Among 9 sheets that contain tin, we want one with a work function of 5.141 eV, accepting a deviation of up to 0.040 eV. The candidates are run one by one with PBE in CP2K 2026.2.

Previous calculations supply the mean nearest-neighbour distance of each candidate. They are summarised in the following table.

```
candidate     mean nearest-neighbour distance (Å)
NbSn2Te4SeS                                 2.733
ZrHf3Sn4Se16                                2.713
Nb2SnS6                                     2.530
HfSnSe4                                     2.711
NbSnTe4                                     2.862
Zr3HfSn4Se16                                2.722
Nb2SnTe6                                    2.877
TaSnTe2S2                                   2.645
Nb2SnSe6                                    2.666
```

Among sheets that contain tin, a larger mean nearest-neighbour distance has mostly gone together with a smaller work function in earlier results. That trend helps decide which candidate to try next.

Our first calculation was for ZrHf3Sn4Se16. Its work function is 6.111 eV. The target lies lower, so we went to a crystal with a larger mean nearest-neighbour distance: Nb2SnTe6, at 2.877 Å, which gives 4.200 eV. The result is below the target, which points to a crystal with a smaller mean nearest-neighbour distance. Next is Zr3HfSn4Se16 (2.722 Å), giving 6.104 eV. Too high. We therefore moved to a larger mean nearest-neighbour distance and took NbSnTe4, with 2.862 Å. It yields 5.136 eV. This is within the tolerance, so this crystal is the one sought.